Among 10 films that contain silicon, one with an ionisation energy of 6.8 eV within 0.2 eV is sought. HSE06 calculations in VASP 6.6.1, one candidate at a time. Prior structure relaxation: PBE.

Below are the band gaps of all candidates, as calculated earlier.

| candidate | crystal structure | film | band gap (eV) |
|---|---|---|---|
| SiGe4Sn(11-20) | P3m1 | 8.3 Å, H-capped | 1.526 |
| Si7S12O2(110) | – | 14 Å, O at the surface | 4.313 |
| Mg6SiGe2(100) | Immm | 9.1 Å | 0.848 |
| ZrSiO4(001) | I4_1/a | 13.3 Å | 5.716 |
| SiGeSn(010) | Cm | 4.2 Å, H-capped | 2.550 |
| SiGe(110) | zinc blende | 15.8 Å, H-capped | 1.534 |
| Si3GeSn2(11-20) | P3m1 | 6.3 Å, H-capped | 2.132 |
| Si3S2O4(100) | – | 8 Å, S at the surface | 5.837 |
| SiGeSn3C3(11-20) | R3m | 3.6 Å | 0.477 |
| Si4GeSn(010) | Imm2 | 6.1 Å, H-capped | 1.804 |

Previous results for films that contain silicon mostly pair a larger band gap with a higher ionisation energy, and candidates are chosen accordingly.

For SiGeSn3C3(11-20), the first candidate, ionisation energy is 4.6 eV.

Below the target, so a larger band gap is tried next. SiGeSn(010), at 2.550 eV, gives 5.4 eV.

Since the target is undershot, the next candidate is ZrSiO4(001), whose band gap is larger at 5.716 eV, and it returns 8.6 eV.

The last two results, joined linearly, point to a band gap of about 3.935 eV. Of those left, Si7S12O2(110) is closest (4.313 eV). Result 8.4 eV.

Search ended without a match after four runs. The results so far and the search rule place the wanted band gap between 2.550 eV and 4.313 eV, but no untried candidate falls in that range. Closest result: SiGeSn(010), with 5.4 eV.